Here I looked for the biaxial strain in the (110) plane that gives Sr3Ru2O7 (I4/mmm) a density of states near the Fermi level of 0.476 states/eV per atom, allowing a deviation of 0.007 states/eV per atom. All runs used PBEsol in the unnamed code. One thing to be aware of is that the setting cannot be varied freely. Runs are possible at -2, -1, 0, +1 and +2 % and at no other values.

Starting at −2 %, the value is 0.441 states/eV per atom.

Starting at an extreme setting has a useful consequence here: the value was too low, so every remaining candidate lies on the same side. The next run used 0 % and returned 0.473 states/eV per atom.

This is close enough to the target of 0.476 states/eV per atom, and the search ends after two runs.